Locating the target substitution energy in a screen of bismuth-doped crystals

We look for a crystal among 11 bismuth-doped crystals with a substitution energy of 2.3 eV, to within 0.1 eV. Each run covers one candidate, with rev-vdW-DF2 in VASP. Known change in volume per atom of the candidates, from earlier calculations:

```
candidate,crystal structure,defect,change in volume (%)
ZnPbS2,R-3m,"Bi-doped, −4.5% biaxial strain in the (0001) plane, cell of 32 atoms",-0.7
SnSb2Te2Se2,R3m,"Bi-doped, cell of 28 atoms",-0.5
W2Mo2Te3S5,P3m1,"Bi-doped, cell of 36 atoms",0.1
Sb2S3,Pnma,"Bi-doped, cell of 40 atoms",1.9
NbWMo2S8,Pmm2,"Bi-doped, cell of 24 atoms",4.1
WMo3Te5Se3,P3m1,"Bi-doped, cell of 36 atoms",0.0
TiMo3Te5Se3,P3m1,"Bi-doped, cell of 36 atoms",1.3
NbW3SeS7,P3m1,"Bi-doped, cell of 48 atoms",0.8
ZrMoTe2Se2,P3m1,"Bi-doped, cell of 24 atoms",0.5
WMo3Te4Se4,P3m1,"Bi-doped, cell of 48 atoms",-0.2
GaGe2SbTe5,P3m1,"Bi-doped, cell of 36 atoms",0.7
```

Earlier results show that for bismuth-doped crystals the change in volume per atom and the substitution energy mostly rise together: a larger change in volume per atom, a higher substitution energy. The choice follows this rule.

Starting with Bi-doped SnSb2Te2Se2, we obtain a substitution energy of 0.6 eV. Too low. We move to a larger change in volume per atom and take Bi-doped Sb2S3 (1.9 %), which gives 2.0 eV. This is too low, so next is a crystal with a larger change in volume per atom: Bi-doped NbWMo2S8, with 4.1 %. It gives 2.3 eV. This is the crystal that was looked for, and the search ends.